Calculations with optB88-vdW in Quantum ESPRESSO, made for one candidate at a time, are used to identify which of 11 crystals of three elements has a minimum direct gap of 0.35 eV, within 0.04 eV. Structural relaxation preceded the calculations and was carried out with r2SCAN+D3(BJ).

For all candidates, the mean atomic mass is known already, as listed here.

```
candidate        mean atomic mass (u)
Bi2Te2S (R-3m)                    141
SnSeS (P6_3mc)                     77
CaMg2Cl6 (C2/m)                    33
ScInTe3 (P3m1)                    109
MoSeS (R3m)                        69
CdSnO2 (P4/nmm)                    66
Zr3Se2S4 (P-1)                     62
ZrSeS (P6_3mc)                     67
ScSbTe3 (P3m1)                    110
Sb2Te2S (Cm)                      106
HfSnS4 (P-3m1)                     71
```

Previous results show a trend within crystals of three elements: a higher mean atomic mass mostly goes with a smaller minimum direct gap. The search uses this to choose.

First in line is SnSeS. Its calculated minimum direct gap is 1.00 eV. Too high a result leads to Sb2Te2S, a candidate with a higher mean atomic mass (106 u). The calculation gives 0.54 eV. Joining the last two results by a straight line gives a mean atomic mass of roughly 118 u for the target. With a mean atomic mass of 110 u, ScSbTe3 is the closest of those left, and its result is 0.93 eV. Contrary to the rule of thumb, ScSbTe3 gives a value further from the target, which shows that the mean atomic mass is not the only factor. Further candidates are calculated. Because the last result is too high, Bi2Te2S is chosen next for its higher mean atomic mass, 141 u. It yields 0.35 eV. Since its value falls within the tolerance, this crystal is the one sought.